We want to find the thickness of a film with (001) faces at which Na4SnS4 (P-42_1c) has an electron affinity of 3.787 eV, allowing 0.003 eV either way. Each run is a calculation with PBEsol in VASP 6.6.1. Runs are available at 3.5, 6.9, 10.4 and 13.9 Å and at no other settings.

Starting at 13.9 Å, the calculation returns 3.834 eV. The value from the first run, made at the end of the range, is too high. The remaining settings all lie on one side, so 6.9 Å comes next. It yields 3.788 eV. We are now close enough to the target of 3.787 eV, and the search is complete after two runs.